Among 10 films that contain silicon, the one with an electron affinity of 3.104 eV, within 0.070 eV, is sought. The electron affinity is calculated for one candidate at a time with LDA in SIESTA 5.4.2. The structures used here were obtained from a previous relaxation with PBEsol.

For each candidate, the band gap has been obtained in earlier calculations. These values are collected in the table below.

```
candidate        crystal structure                     film  band gap (eV)
SiGeN2O(010)                    Cc                    5.6 Å          2.062
SiGeP2(010)                     Cm                    6.9 Å          0.295
Si3GeC2(100)                  Imm2                    9.4 Å          0.525
Mg2HgSi3N6(110)                  –  10 Å, Hg at the surface          2.251
Si2GeSn(11-20)                 R3m          4.1 Å, H-capped          1.985
Si3Sn(11-20)                  P3m1          8.0 Å, H-capped          1.520
Si2Ge3Sn(11-20)               P3m1          8.1 Å, H-capped          1.158
SiGe3(10-11)                  R-3m          3.4 Å, H-capped          2.080
SiGeO4(010)                   Cmmm                    9.2 Å          1.933
ZnSiN2(11-20)                  R3m                    6.1 Å          1.587
```

Earlier results for films that contain silicon show that those with a larger band gap mostly have a smaller electron affinity. This was used to guide the choice of candidates.

For Si3GeC2(100), the first candidate, the electron affinity is calculated to be 4.878 eV. A crystal with a larger band gap is required because the result lies above the target. Si2GeSn(11-20), with a band gap of 1.985 eV, is calculated next and gives 3.087 eV. This crystal is thus the one sought, and no further candidates were calculated. In total, two runs were made.